For 9 crystals of space group Pm-3m that contain boron, the question is which one has a density of states near the Fermi level of 0.14 states/eV per atom within 0.03 states/eV per atom. Runs use LDA with Quantum ESPRESSO, one crystal at a time. For each candidate, the mean nearest-neighbour distance is known from earlier calculations:

```
candidate  mean nearest-neighbour distance (Å)
KB6                                       1.86
LaB6                                      1.84
YB6                                       1.80
MgNi3B                                    2.05
LaSc3B                                    2.57
YAg3B                                     2.37
YRh3B                                     2.23
YPd3B                                     2.29
Sc3InB                                    2.48
```

Among crystals of space group Pm-3m that contain boron, a larger mean nearest-neighbour distance has mostly gone with a higher density of states near the Fermi level in earlier results. The choice of the next candidate relies on this, within crystals of space group Pm-3m that contain boron only.

KB6 comes first and gives 0.25 states/eV per atom.

The result exceeds the target. Next is YB6, whose mean nearest-neighbour distance is smaller at 1.80 Å, and it gives 0.12 states/eV per atom.

This matches the target of 0.14 states/eV per atom within the tolerance, so the crystal is the one looked for.